Finding the pressure at which SrTi2PbO6 (Pmm2) reaches a target density

Find the pressure at which SrTi2PbO6 (Pmm2) has a density of 6.79 g/cm³, within 0.06 g/cm³. The runs use PBE in VASP. Runs are possible only at 0, 4, 8, 12 and 16 GPa.

A first run at 0 GPa yields 5.83 g/cm³. The value is too low. We know that pressure raises the density, so 4 GPa is the setting to try, and it yields 6.58 g/cm³. Not far enough yet. The next run, further along at 8 GPa, gives 6.77 g/cm³. The result meets the target 6.79 g/cm³ within the tolerance, so no further run is needed.